I want the density of CdHgTeS (P4/mmm) to come to 8.30 g/cm³, within 0.03 g/cm³, and I search for the pressure that achieves this with r2SCAN calculations in the unnamed plane-wave code. I can only run the calculations at 0, 1.5, 3 and 4.5 GPa, so the answer must be picked from these settings.

My first run, at 0 GPa, gives 7.96 g/cm³. With the value too low, I look at what we know: pressure raises the density. This points me to 3 GPa, and that run gives 8.31 g/cm³. That is within the tolerance, which ends the search. Exactly 8.30 g/cm³ would lie at about 2.91 GPa, interpolating between the runs.